In this part I wanted to find out at which biaxial strain in the (0001) plane the minimum direct gap of Al3InO6 (R3) reaches 3.488 eV, within 0.020 eV. To answer this I ran calculations with PBEsol in GPAW. Runs were possible only at 0, +0.8, +1.6 and +2.4 %, so I had to choose from these values.

I began with a run at 0 %, which gave 3.730 eV.

Since I had started at one end of the range and the result was too high, I could only move in one direction. I chose +0.8 % next, and it gave 3.637 eV.

I drew a straight line through my last two results, which crosses the target near +2.08 %. The nearest setting available was +2.4 %, giving 3.317 eV.

A straight line through the last two runs reaches the target at about +1.55 %. The nearest setting I could use was +1.6 %, and it gave 3.490 eV.

That is close enough to the target of 3.488 eV, and the search ended after four runs.